The question here is which of 10 crystals of space group P2/m has a Young's modulus of 51 GPa, within 8 GPa. We calculate the Young's modulus for one candidate at a time, using MACE-MPA-0 in MACE.

From earlier calculations, the volume per atom of each candidate is already known. The values are listed below.

| candidate | volume per atom (Å³) |
|---|---|
| Co3Ni | 10.88 |
| NiMo3 | 14.54 |
| ZnNi2PdSb4 | 19.73 |
| Pb8TeSe6S | 30.52 |
| In2NiCu | 18.34 |
| MgCoPt2O4 | 11.14 |
| Ni5Pd3 | 12.71 |
| FeMo3N4 | 9.57 |
| HfMoTe2Se2 | 25.89 |
| AlAgPt2Mo12 | 15.75 |

In crystals of space group P2/m, as earlier results show, the Young's modulus mostly decreases as the volume per atom becomes larger. This served as our guide in the search.

For AlAgPt2Mo12, the first candidate, the calculated Young's modulus is 210 GPa.

To bring the value down, we take HfMoTe2Se2, which has a larger volume per atom (25.89 Å³). This gives 44 GPa.

This crystal therefore meets the requirement, which completes the search after two runs.